### The Fermi velocity of YSn3 (Cu3Au type) as a function of strain along [111] under uniaxial stress

At what strain along [111] under uniaxial stress would the Fermi velocity of YSn3 (Cu3Au type) reach 7.51 ×10⁵ m/s, within 0.01 ×10⁵ m/s? Calculations with r2SCAN in the unnamed code were used to find out. Only a fixed set of settings was available for the simulations: -3.6, -2.4, -1.2 and 0 %.

A first calculation at 0 % yielded 7.61 ×10⁵ m/s. Since the first run, at one end of the settings, had landed too high, the remaining candidates all lay on one side of it. The calculation at −1.2 % followed and returned 7.58 ×10⁵ m/s. According to a linear estimate from the last two points, the target lay at about −4.0 %. The run at −3.6 %, the nearest setting, gave 7.41 ×10⁵ m/s. Drawing a straight line through the two latest results suggested about −2.2 %. The nearest setting, −2.4 %, gave 7.51 ×10⁵ m/s. This result fell within the tolerance, so no further runs were needed. In all, the search took four runs.